This section describes how I searched 11 crystals that contain carbon for a net spin moment per atom of 0.463 μB (within 0.020 μB), computing the net spin moment per atom for each candidate in turn with r2SCAN in the unnamed plane-wave code. Before these calculations, I relaxed all structures with PBEsol. The density of states near the Fermi level of each candidate is known from earlier calculations and is listed below.

| candidate | structure | DOS within 0.2 eV of the Fermi level (states/eV per atom) |
|---|---|---|
| LuFeBC | P4mm | 0.5 |
| Fe3C2F | P-4m2 | 0.6 |
| TaV2CrC4 | C2/m | 0.3 |
| V3C2F | P-4m2 | 0.6 |
| TiCrCN | R3m | 0.4 |
| Al2Co6C | P4/mmm | 0.6 |
| MnCoSeC | Pmn2_1 | 0.4 |
| ScFeBC | P4mm | 0.4 |
| VTl2CS | P-6m2 | 0.2 |
| FeCO3 | R-3c | 0.8 |
| Al2Fe6C | P4/mmm | 0.6 |

Among crystals that contain carbon, a higher density of states near the Fermi level has mostly gone with a larger net spin moment per atom in earlier results, and I chose candidates accordingly.

The net spin moment per atom of TaV2CrC4, the first candidate, is 0.159 μB. Because this is too low, I picked LuFeBC next, with a higher density of states near the Fermi level (0.5 states/eV per atom). The calculation yields 0.456 μB. With this result, the crystal meets the target value 0.463 μB, and no further candidates were needed.